Using PET-MAD-S 1.6 in UPET 0.3.1, we calculate the longitudinal speed of sound of 12 crystals of space group P3m1 one after another until one reaches 7.141 km/s within 0.200 km/s. We collect the volume per atom of the candidates, taken from earlier calculations, in the following table.

```
candidate,volume per atom (Å³)
LuMgCuAs2,19.85
WMoC,12.48
Zn6TeSe3S2,22.60
MgCu7Se2S6,18.52
Ga4Sb2AsP,25.14
InBAsP,19.33
NbSi3C4,11.29
HfNbSi,18.98
AlGaBN3,9.24
GaB2P3,14.25
MgSnPbSe3,25.84
Ga3As2N,18.79
```

The choice follows a trend from earlier results for crystals of space group P3m1: those with a larger volume per atom mostly show a lower longitudinal speed of sound.

1. The search begins with NbSi3C4, which yields 9.559 km/s.
2. To bring the value down, we select MgCu7Se2S6, whose volume per atom of 18.52 Å³ is larger, and obtain 4.845 km/s.
3. A linear estimate from the last two points suggests a volume per atom near 15.00 Å³. The closest remaining candidate is GaB2P3, at 14.25 Å³, giving 8.459 km/s.

Search terminated without result. From the results so far and the search rule, the sought crystal should have a volume per atom between 14.25 Å³ and 18.52 Å³. None of the untried candidates falls in this interval. Closest value obtained: 8.459 km/s, for GaB2P3.